For NaLiMn2S4 (Pmm2), the aim is a mean nearest-neighbour distance of 2.4653 Å, within 0.0004 Å. The question is what biaxial strain in the (001) plane gets there, and SevenNet-l3i5 calculations in SevenNet answer it. Runs are possible at -0.5, 0, +0.5 and +1 %, and at no other settings.

A first calculation is made at 0 %. It returns 2.4597 Å.

The result so far is too low, and physics points the way: stretching a crystal usually moves its atoms apart. Moving accordingly to +1 % gives 2.4655 Å. With that, the target of 2.4653 Å is met within the tolerance after two runs.